Which biaxial strain in the (001) plane yields a volume per atom of 11.554 Å³ (within 0.020 Å³) for Si3Ge3N8 (Cc)? We answer with MACE-MPA-0 calculations in MACE 0.3.16. The set of possible settings consists of -0.75, 0, +0.75 and +1.5 % and nothing in between.

At 0 %, the first calculation yields 11.683 Å³. The current result is too high. We use the fact that stretching a crystal usually gives it more volume and choose -0.75 % as the next setting. This run gives 11.564 Å³. The result meets the target 11.554 Å³ within the tolerance, and we stop here after two runs.